**Screening crystals that contain nickel for a target bulk modulus**

To find which of 9 crystals that contain nickel came to a bulk modulus of 153.31 GPa, within 5.00 GPa, candidates were calculated singly in the unnamed plane-wave code with PBE.

Below, each candidate is listed with its volume per atom, taken from earlier calculations.

| candidate | structure | volume per atom (Å³) |
|---|---|---|
| NiIrSi2 | Pmc2_1 | 13.398 |
| NiSi | P2_13 | 11.534 |
| K2NiO2 | I4/mmm | 20.666 |
| Zr2TiNiSi4 | Pm | 15.632 |
| NiRuSiSn | Pmn2_1 | 15.954 |
| Ti2CoNiSi2 | P2_1/m | 13.131 |
| Ni3SnPbS2 | R-3m | 17.650 |
| InNiCuAg | P4/mmm | 15.403 |
| Zn2NiCu | Pmmm | 12.548 |

Earlier results for crystals that contain nickel showed that those with a larger volume per atom mostly had a lower bulk modulus, and this guided the choice of candidates.

The first candidate was K2NiO2, whose bulk modulus came out as 27.63 GPa.

A candidate with a smaller volume per atom was needed because the result was too low. NiIrSi2, with 13.398 Å³, gave 186.60 GPa.

Drawing a straight line through the previous two results pointed to a volume per atom of about 14.920 Å³. Among those left, InNiCuAg (15.403 Å³) was closest. Its result was 111.70 GPa.

After three runs, the search ended without a match. The results so far and the rule that guided the search placed the volume per atom of the wanted crystal between 13.398 Å³ and 15.403 Å³, but none of the untried candidates fell in that range. The closest result was that of NiIrSi2, at 186.60 GPa.